# Biaxial strain in the (010) plane as a control parameter for the density of Ni3Pd2PtSi3 (Amm2)

For Ni3Pd2PtSi3 (Amm2), the biaxial strain in the (010) plane is sought at which the density comes to 10.106 g/cm³, with a tolerance of 0.010 g/cm³. Each run is a PET-OMAD-S calculation in UPET. Calculations are available only at -1.6, -0.8, 0, +0.8 and +1.6 %.

Beginning at 0 %, the calculation returns 9.980 g/cm³. So far the value is too low. It is known that stretching a crystal usually lowers its density. The next run accordingly used -0.8 % and obtained 10.038 g/cm³. A straight line through the previous two results crosses the target at about -1.74 %. Taking the nearest available setting, -1.6 %, yields 10.100 g/cm³. The value falls within the tolerance, which ends the search after three runs.